**Finding the strain along [11-20] under uniaxial stress at which SiS2 (CdI2 type) reaches a chosen maximum zone-centre phonon frequency without LO shift**

Using the unnamed code and r2SCAN+D3(BJ), we look for the strain along [11-20] under uniaxial stress at which the calculated maximum zone-centre phonon frequency without LO shift of SiS2 (CdI2 type) equals 574.79 cm⁻¹, allowing a deviation of 0.50 cm⁻¹. You are limited to the settings -1, -0.5, 0, +0.5 and +1 %, and no runs can be made at values in between.

Our first run is at 0 %, and it comes out at 579.03 cm⁻¹. Because the result is too high and a single run says nothing about the direction, we add a run at −1 %. The result is 584.06 cm⁻¹.

A linear estimate from the last two runs puts the target at roughly +0.84 %. The nearest setting available is +1 %, which gives 574.49 cm⁻¹. The result is within the accepted tolerance, so we can stop.

The table below lists every run described above, in the order in which it was carried out.

```
strain (%),"max. phonon at Γ, no LO shift (cm⁻¹)"
0,579.03
-1,584.06
1,574.49
```